## Tuning the density of CaMg2Sb2 (P-3m1) by biaxial strain in the (0001) plane

For CaMg2Sb2 (P-3m1), the biaxial strain in the (0001) plane is adjusted until the density comes to 4.27 g/cm³, within 0.01 g/cm³. The density is calculated with PET-OMAD-S+D3(BJ) in UPET 0.3.1. Runs are available only at -1.5, -0.75, 0, +0.75 and +1.5 %.

The first run, at 0 %, gives 4.19 g/cm³. The last result was too low. The next setting was chosen on the side indicated by a known effect. That effect is that stretching a crystal usually lowers its density. With −0.75 %, the value is 4.23 g/cm³. A linear estimate from the last two runs puts the target near −1.50 %. The closest setting is −1.5 %, which gives 4.27 g/cm³. This value lies close enough to the target of 4.27 g/cm³. The search is complete.